This section searches for the pressure that gives Li2Cd2AsN (R3m) a volume per atom of 14.5 Å³, with a tolerance of 0.1 Å³. All runs use PBEsol, as implemented in VASP 6.6.1. The available settings are limited to 0, 5, 10 and 15 GPa.

The search begins at 15 GPa, with a result of 13.9 Å³. Given that pressure lowers the volume per atom and that the present value is too low, the next run uses 5 GPa. Its result is 15.2 Å³. From a linear estimate through the last two points, the target lies at about 10.4 GPa. The run at the nearest available setting, 10 GPa, gives 14.5 Å³. The result lies within the tolerance, so the search stops here.